The pressure that gives Al4P2TeSe (Fmm2) a chosen lattice parameter b

The target is a lattice parameter b of 9.166 Å for Al4P2TeSe (Fmm2), within 0.020 Å. The setting to vary is pressure. Each run uses PBEsol in GPAW. The settings at which a calculation may be performed are restricted to 0, 1.5, 3 and 6 GPa.

The first result is 9.331 Å. It comes from the run at 3 GPa. So far the result was too high. It is known that pressure usually shortens the lattice parameters. That pointed to 6 GPa as the next setting. The run gave 9.179 Å. The target is 9.166 Å, and this is within the tolerance. We stop here.